Search over biaxial strain in the (100) plane for MnCoNiPt (Pmm2). Target volume per atom: 12.16 Å³ ± 0.01 Å³. Method SevenNet-0, program SevenNet 0.13.0. We can compute at -0.5, 0, +0.5 and +1 %, and at no setting in between.

The first calculation, at +1 %, returns 12.43 Å³.

Current result: too high. Because stretching a crystal usually gives it more volume, +0.5 % is the setting to try next. The run gives 12.34 Å³.

A straight line through the last two runs reaches the target near -0.50 %. Nearest available setting -0.5 % gives 12.17 Å³.

This result is close enough to 12.16 Å³, and the search ends.